**Selecting crystals of space group Cmcm by volume per atom**

Which of 11 crystals of space group Cmcm has a volume per atom of 22.914 Å³, within 0.700 Å³? Candidates are calculated one after another with PBE in CP2K. Each candidate's mean atomic mass, known beforehand, is given in the following table.

| candidate | mean atomic mass (u) |
|---|---|
| SrCuO2 | 46 |
| TiAl | 37 |
| ZrPt | 143 |
| YGe | 81 |
| HfAl | 103 |
| CoPtRuSi6 | 58 |
| CdSO4 | 35 |
| Au2PbSb2 | 169 |
| VPO4 | 24 |
| BaGe | 105 |
| ZrAl | 59 |

In earlier results for crystals of space group Cmcm, crystals whose mean atomic mass is higher mostly had a larger volume per atom. The search follows this rule within the family. Starting with CdSO4 gives 13.987 Å³. Since the result falls short of the target, YGe follows, its mean atomic mass being higher at 81 u. The result is 23.103 Å³. With this result, the crystal sought has been found, and the search stops after two runs.